### Matching a required elastic constant C33 within a set of crystals that contain hafnium

Calculations with PET-OMat-S in UPET 0.3.1 are used to find, among 14 crystals that contain hafnium, one whose elastic constant C33 equals 435 GPa within 20 GPa. One candidate is calculated at a time. Earlier calculations give the following values of formation energy for the candidates.

```
candidate           formation energy (eV/atom)
Hf3NbC4 (R-3m)                           -0.90
HfFeCo3Ni3 (P4mm)                        -0.19
Hf2NbCN2 (P3m1)                          -1.37
Hf2Nb2RuN5 (R3m)                         -1.02
Hf2CN (P4/mmm)                           -1.47
ZrHfAl2Fe2 (P-62m)                       -0.38
HfTi3AlN3 (P-3m1)                        -1.45
HfMoN2 (P312)                            -0.96
HfVCN (R3m)                              -1.04
ZrHfTaN3 (P3m1)                          -1.53
HfBrCl (P4/nmm)                          -0.76
HfMn6Ga6 (P6/mmm)                        -0.22
HfCdBi2 (R-3m)                            0.02
ZrHfV2H8 (R-3m)                          -0.34
```

In earlier results for crystals that contain hafnium, the elastic constant C33 was mostly lower when the formation energy was higher. This tendency is used to select among the candidates.

For HfMoN2, the first crystal calculated, the elastic constant C33 is 627 GPa.

To bring the result down, a crystal with a higher formation energy is chosen, namely ZrHfV2H8 at -0.34 eV/atom, and it yields 189 GPa.

A straight line through the last two results puts the target at a formation energy of about -0.69 eV/atom. Of the remaining candidates, HfBrCl comes nearest (-0.76 eV/atom) and gives 173 GPa.

The result for HfBrCl moved away from the target, contrary to the rule of thumb. The formation energy therefore does not determine the outcome alone. Since the result is below target, Hf3NbC4 is chosen for its lower formation energy of -0.90 eV/atom. It gives 448 GPa.

This crystal is the one that was sought, and the search ends here.